# Films with (11-20) faces: screening for a target ionisation energy

Which of 13 films with (11-20) faces has an ionisation energy of 9.7 eV, within 0.1 eV? We calculate the ionisation energy one candidate at a time with PBEsol in the unnamed code.

The following table collects the band gap of the candidates from earlier calculations.

```
candidate	crystal structure	film	band gap (eV)
ZnS(11-20)	R3m	5.7 Å	2.7
MgCdS2(11-20)	P3m1	8.1 Å	2.5
AlGa4P2N3(11-20)	R3m	3.4 Å	2.3
AlIn2P3(11-20)	P3m1	6.1 Å	0.6
Ca2NCl(11-20)	R-3m	9.0 Å	1.1
SrZn2Sb2(11-20)	P-3m1	9.0 Å	0.7
Al2In2P3N(11-20)	P3m1	7.7 Å	1.2
RbSbF6(11-20)	R-3	15.5 Å	5.1
CsCd4P3(11-20)	R-3m	8.7 Å	0.4
BeCdHgSe3(11-20)	P3m1	6.1 Å	1.5
KBrO3(11-20)	R3m	17.8 Å	3.8
SrBiSbO6(11-20)	P312	8.2 Å	1.0
MgZn3O4(11-20)	R3m	4.8 Å	1.8
```

For films with (11-20) faces, earlier results show that the ionisation energy mostly rises with the band gap, with a larger band gap giving a higher ionisation energy. This steers the search. Our first calculation, for Ca2NCl(11-20), yields an ionisation energy of 2.9 eV. Too low. We therefore turn to RbSbF6(11-20), whose band gap is larger at 5.1 eV, and obtain 9.7 eV. With this result the crystal matches 9.7 eV, and the search stops after two runs.